The aim here is to find the biaxial strain in the (0001) plane that gives Al3Ga2InN6 (P3m1) a minimum direct gap of 1.063 eV, within 0.008 eV. All runs use LDA, in GPAW. The crystal structures had been relaxed with PBEsol before these calculations. Runs are available only at -2.25, -1.5, -0.75 and 0 %.

The first run, at 0 %, gives 1.224 eV. Too high a result at the end of the range leaves only one direction open. The first run gave such a result. The next run therefore uses -0.75 %. It yields 1.177 eV. A linear estimate from the last two runs puts the target near -2.57 %. The closest available setting is -2.25 %, which gives 1.059 eV. This meets the target of 1.063 eV within the tolerance. The search is complete.

Every run described so far appears in the table below, in the order in which it was done.

| strain (%) | minimum direct gap (eV) |
|---|---|
| 0 | 1.224 |
| -0.75 | 1.177 |
| -2.25 | 1.059 |